Finding a crystal with a chosen minimum direct gap among crystals of three elements

In this exercise we search among 8 crystals of three elements for one whose minimum direct gap is 3.05 eV within 0.20 eV. Each candidate is calculated in turn with PBE in GPAW 26.7.0 with local orbitals. We start from structures that had already been relaxed with r2SCAN. Each candidate is listed below together with its mean atomic mass, which is known beforehand.

| candidate | structure | mean atomic mass (u) |
|---|---|---|
| BAsO4 | I-4 | 25 |
| RbMnBi | P4/nmm | 116 |
| GaB2As3 | Imm2 | 53 |
| Si2GeO6 | C222 | 25 |
| Si2SnO6 | C222 | 30 |
| Si2CO6 | C222 | 18 |
| Ba2PCl | R-3m | 85 |
| Na2HgI4 | I-4 | 108 |

Earlier results for crystals of three elements show that mean atomic mass and minimum direct gap mostly move in opposite directions, so that a higher mean atomic mass tends to go with a smaller value of minimum direct gap. We use this to guide the choice among the candidates.

For Si2GeO6, our first candidate, the result is 4.84 eV. The value lies above the target, so the next candidate should have a higher mean atomic mass. We take Si2SnO6, with 30 u, and obtain 3.38 eV. Since the result is too high, we choose GaB2As3, whose mean atomic mass of 53 u is higher. The calculation gives 0.91 eV. We now check whether any candidate remains worth computing. The results collected so far, interpreted through the rule that guided the search, indicate that the wanted crystal has a mean atomic mass between 30 u and 53 u. Among the untried candidates there is none with a mean atomic mass in that range, so the search for 3.05 eV ends here after three runs. The closest value we reached was 3.38 eV, belonging to Si2SnO6.